Finding the biaxial strain in the (010) plane that gives LiInSe2 (Pna2_1) a target effective hole mass

We want to find the biaxial strain in the (010) plane that brings the effective hole mass of LiInSe2 (Pna2_1) to 0.438 mₑ, give or take 0.008 mₑ, using PBEsol+D3 in GPAW. We took structures that had already been relaxed with PBEsol. Runs can be done at -3, -2, -1 and 0 %, but not at any setting in between or beyond.

The first run, at 0 %, gives 0.587 mₑ. The value from the first run, taken at one end of the settings, is too high. Settings on one side are all that is left to try. Next comes −2 %, giving 0.466 mₑ. The last step went the right way but not far enough, so the next run is at −3 %, further on. It gives 0.434 mₑ. That meets the target: at −3 % the result is 0.434 mₑ, after three runs in total. Exactly 0.438 mₑ would correspond to about −2.88 %, interpolating between the runs.